We search 11 sheets that contain tellurium for one with an energy above the bulk of 0.394 J/m², within 0.010 J/m². Each candidate is calculated separately with vdW-DF-cx in SIESTA.

The table lists the mean nearest-neighbour distance of each candidate from earlier calculations.

```
candidate	form	mean nearest-neighbour distance (Å)
SnBiSbTe4	2 layers	3.0998
GeSb2Te2Se2	single layer	2.8843
GeSb2Te3Se	2 layers	2.9486
Pt3Te2Se4	2 layers	2.6004
La2TeI2	2 layers	3.2010
In4TeSeS2	single layer	2.6114
MoTeSe	4 layers	2.6237
MnBi2Te4	2 layers	2.9996
SnTeS	2 layers	2.7665
TaWTe2S2	single layer	2.5453
GeSnSb4Te8	single layer	3.0268
```

Among sheets that contain tellurium, mean nearest-neighbour distance and energy above the bulk mostly move in opposite directions: a larger mean nearest-neighbour distance tends to mean a lower energy above the bulk. This guides our choice.

We calculate TaWTe2S2 first and get 0.552 J/m². Too high. Next is GeSb2Te2Se2, whose mean nearest-neighbour distance is larger, at 2.8843 Å. The result is 0.390 J/m². That is the crystal we were after. The search ends.